The target is a mean nearest-neighbour distance of 2.0395 Å for GaAlN2 (P4/mmm), to within 0.0009 Å. The setting varied is thickness of a film with (110) faces, and each run uses PET-MAD-S 1.6 in UPET 0.3.1. Runs exist for 6.2, 10.3, 14.5 and 18.6 Å only.

A first calculation at 18.6 Å returns 2.0491 Å.
Too high a value at the very first setting, which lies at one end of the range, leaves settings on one side only. Of these, 10.3 Å is tried next and gives 2.0397 Å.
The search is complete after two runs, since the result lies within the tolerance.